**Tuning the mean nearest-neighbour distance of BeSnTeC (I2_12_12_1) by pressure**

This search looks for the pressure giving BeSnTeC (I2_12_12_1) a mean nearest-neighbour distance of 2.1058 Å, with a tolerance of 0.0020 Å. Each run is a MACE-MPA-0 calculation in MACE 0.3.16. We can run at 0, 1.5, 3 and 4.5 GPa and at no other settings.

A first calculation at 0 GPa comes out at 2.1399 Å.

Because pressure usually brings the atoms closer together, and the current value is too high, 1.5 GPa is the setting to try next. It gives 2.1196 Å.

Drawing a straight line through the last two points puts the target near 2.5 GPa. We run the nearest available setting, 3 GPa, and get 2.1047 Å.

Inside the tolerance, so no further runs are needed. Three runs in all.